The task here is to find the share of N replaced by C at which TaNbN2 (Pmm2) has a lattice parameter b of 2.9389 Å, allowing 0.0010 Å either way. The calculations use LDA in VASP 6.6.1. I can only run the calculation at the following settings: 0, 6.25, 12.5 and 25 %.

At 0 % the calculation gives 2.9182 Å.
My first run used a setting at the end of the range, and its value came out too low. Only settings on one side remain, so I try 6.25 % next, which gives 2.9211 Å.
The change was in the right direction, though not large enough. A run further on, at 12.5 %, yields 2.9273 Å.
A straight line through the last two runs reaches the target at about 24.2 %. The nearest setting available is 25 %, which gives 2.9386 Å.
This result lies within the tolerance of the target value, so no further run is needed.